Among 11 crystals that contain sulfur, which one reaches a formation energy of −1.14 eV/atom, within 0.03 eV/atom? Calculations with PET-OMAD-S in UPET go through them one at a time.

For every candidate, the mean atomic mass is known in advance, as the table shows.

```json
[
  {"candidate": "ScCdPS (R3m)", "mean atomic mass (u)": 55.10},
  {"candidate": "ZnPb2SeS2 (I-4m2)", "mean atomic mass (u)": 103.81},
  {"candidate": "Zn3Cd2TeS4 (R3m)", "mean atomic mass (u)": 67.68},
  {"candidate": "Zn3Cd3SeS5 (Cm)", "mean atomic mass (u)": 64.39},
  {"candidate": "Ge2SeS (R-3m)", "mean atomic mass (u)": 64.07},
  {"candidate": "Mg4PbSe2S3 (I4mm)", "mean atomic mass (u)": 55.85},
  {"candidate": "SrTi2SnS6 (P4/mmm)", "mean atomic mass (u)": 49.44},
  {"candidate": "Na2Cd3SeS3 (R3m)", "mean atomic mass (u)": 62.04},
  {"candidate": "Mg6Se5S (P-62m)", "mean atomic mass (u)": 47.73},
  {"candidate": "HfSnS4 (C2/c)", "mean atomic mass (u)": 70.91},
  {"candidate": "Al2Ag2Se3S (C2)", "mean atomic mass (u)": 67.33}
]
```

For crystals that contain sulfur, earlier data suggest the mean atomic mass and the formation energy mostly rise together: a higher mean atomic mass usually means a higher formation energy. This steers the search. The search opens with Na2Cd3SeS3, and the result is −0.70 eV/atom. Too high, so the next pick has a lower mean atomic mass. That is SrTi2SnS6, at 49.44 u, and it comes out at −1.16 eV/atom. This is the crystal we were looking for, found after two runs.